Identifying a crystal with the required mean nearest-neighbour distance among crystals of space group P6_3/mmc

Among 10 crystals of space group P6_3/mmc, which one has a mean nearest-neighbour distance of 2.203 Å, to within 0.030 Å? Candidates are calculated one after the other with SevenNet-l3i5 in SevenNet. The known values of mean atomic mass for the candidates are given below.

```
candidate  mean atomic mass (u)
V2GaC                     45.90
LaAgO2                    69.69
NaLiTe2                   71.28
GaCuS2                    49.35
InAg2                    110.19
InCu2                     80.64
ScZn2InO5                 41.17
InAu2                    169.59
Ta3Al3C5                  62.17
CuScO2                    35.12
```

For crystals of space group P6_3/mmc, previous results indicate that the mean nearest-neighbour distance is mostly larger where the mean atomic mass is higher. The next candidate is chosen on this basis.

The first calculation is carried out for InAg2 and yields a mean nearest-neighbour distance of 2.845 Å.

Being above the target, this result points to a crystal with a lower mean atomic mass. V2GaC, whose mean atomic mass is 45.90 u, gives 2.194 Å.

The value agrees with the target of 2.203 Å within the tolerance, so this crystal is the one being looked for.